Target: a mean nearest-neighbour distance of 2.682 Å for Zr3Ag4Ge2 (P-62m), within 0.002 Å. Calculations with PBE in VASP search over biaxial strain in the (0001) plane. Only the settings -3, -2, -1 and 0 % are available for runs.

The first run, at 0 %, gives 2.723 Å. The current value is too high. As stretching a crystal usually moves its atoms apart, the search steps to −2 % and obtains 2.697 Å. A straight line through the last two runs reaches the target at about −3.2 %. The nearest available setting, −3 %, gives 2.682 Å. That meets the target of 2.682 Å within tolerance. The search stops here, after three runs.